At which strain along [1-100] under uniaxial stress does the volume per atom of SiC (R3m) reach 10.52 Å³, within 0.01 Å³? We answer this with MACE-MPA-0 calculations in MACE. Only -1.5, -0.75, 0, +0.75 and +1.5 % can be chosen as settings for a run.

We begin with 0 %, which gives 10.57 Å³. The value so far is too high. Since stretching a crystal usually gives it more volume, the next run uses -1.5 %, which gives 10.47 Å³. A straight line through the last two runs reaches the target at about -0.75 %. The nearest setting available is -0.75 %, and it gives 10.52 Å³. This matches the target of 10.52 Å³ within the tolerance, so the search stops after three runs.